**Matching a desired density across crystals that contain aluminium**

The question here is which of 8 crystals that contain aluminium has a density of 5.949 g/cm³, within 0.080 g/cm³, with the density calculated for one candidate at a time at the LDA level in Quantum ESPRESSO 7.5.

For all candidates the mean atomic mass is available in advance, as the following table shows.

| candidate | mean atomic mass (u) |
|---|---|
| Ti3AlCu2 (P4/mmm) | 50 |
| Al2Rh (P4/mmm) | 52 |
| AlInO3 (C2/m) | 38 |
| AlCu (R-3m) | 45 |
| ScAlCu2O4 (P-3m1) | 33 |
| AlPt (CsCl type) | 111 |
| Al3PN2 (P3m1) | 23 |
| YAl3 (Cu3Au type) | 42 |

Earlier results for crystals that contain aluminium show that those with a higher mean atomic mass mostly have a higher density, and this trend guided the choice of candidates. The first candidate is Al3PN2, whose density comes out as 3.002 g/cm³. The value lies below the target, which points to a candidate whose mean atomic mass is higher. For Ti3AlCu2, with 50 u, the result is 5.926 g/cm³. As this result meets the target within the tolerance, this crystal is the one being looked for, and the search was complete after two runs.